### Crystals that contain barium with a chosen transverse speed of sound

This entry searches 12 crystals that contain barium for one with a transverse speed of sound of 2.2 km/s, within 0.1 km/s. Each candidate is calculated in turn with PBE in GPAW. For each candidate, the volume per atom is known from earlier calculations:

| candidate | volume per atom (Å³) |
|---|---|
| Ba3PbTe4 (Pm-3m) | 42.34 |
| Ba4TeSe3 (Pm-3m) | 39.11 |
| BaSrCd4As4 (C2/m) | 27.37 |
| BaSrZr2O6 (P4/mmm) | 14.76 |
| BaMoGeO6 (P312) | 14.96 |
| BaIrO3 (cubic perovskite) | 13.45 |
| BaSnO3 (cubic perovskite) | 14.56 |
| Ba2AlAs (Amm2) | 34.25 |
| Ba2ZrSnO6 (P4/mmm) | 14.81 |
| Ba2SrAl3Ge3H3 (R3) | 21.14 |
| Ba2ZrTiO6 (Fm-3m) | 14.02 |
| Ba4Se3S (Pm-3m) | 36.30 |

Earlier results for crystals that contain barium show that those with a larger volume per atom mostly have a lower transverse speed of sound, which helps guide the choice.

Starting with Ba4TeSe3, the calculation gives 2.0 km/s. To bring the value up, a crystal with a smaller volume per atom is needed. Ba4Se3S, with a volume per atom of 36.30 Å³, gives 2.2 km/s. This is the crystal that was being looked for, so the search ends here.